Which of 9 films that contain tantalum has a density of states near the Fermi level of 0.804 states/eV per atom, within 0.030 states/eV per atom? The density of states near the Fermi level is calculated with PBEsol in Quantum ESPRESSO, one candidate at a time. Earlier calculations give the mean nearest-neighbour distance of each candidate:

| candidate | crystal structure | film | mean nearest-neighbour distance (Å) |
|---|---|---|---|
| TaNbAsP(010) | Imm2 | 10.2 Å | 2.51 |
| ZrTa2(100) | I4/mmm | 8.4 Å | 2.77 |
| TaW2Mo4(0001) | – | 13 Å, Ta at the surface | 2.63 |
| HfTaSi(010) | Ima2 | 9.5 Å | 2.61 |
| Ta5NbN6(10-10) | P-62m | 4.5 Å | 2.00 |
| TaN(10-10) | P-62m | 16.4 Å | 2.07 |
| Ta2MoSi6(001) | C222 | 6.5 Å | 2.56 |
| TaMo(100) | Cmmm | 9.6 Å | 2.67 |
| Ta2AsP(100) | Imm2 | 6.7 Å | 2.48 |

In earlier results for films that contain tantalum, those with a larger mean nearest-neighbour distance mostly have a higher density of states near the Fermi level. The choice of candidate follows this trend.

The first candidate is TaMo(100), with a density of states near the Fermi level of 1.220 states/eV per atom. Too high, so the search moves to a smaller mean nearest-neighbour distance and takes Ta2AsP(100) (2.48 Å), which yields 0.466 states/eV per atom. Linear estimate: a mean nearest-neighbour distance of about 2.57 Å. Nearest remaining candidate: Ta2MoSi6(001), at 2.56 Å, giving 0.829 states/eV per atom. That matches the target of 0.804 states/eV per atom, so this is the crystal sought. The search ends after three runs.